Locating the biaxial strain in the (0001) plane at which Cd2SeS (R3m) reaches a target minimum direct gap

Target: a minimum direct gap of 0.55 eV for Cd2SeS (R3m), within 0.01 eV. Variable: biaxial strain in the (0001) plane. Method: PBEsol in VASP 6.6.1. Runs are available only at -3, -2, -1 and 0 %.

First run, at -1 %: 0.58 eV. This is above the target. To find which way to go, a second run follows at 0 %. It gives 0.60 eV.

Moving the other way, to -3 %, gives 0.50 eV. Bracketed by -3 % and -1 %. The run at -2 % gives 0.55 eV. The target is 0.55 eV, and this result is within tolerance. The search ends after four runs.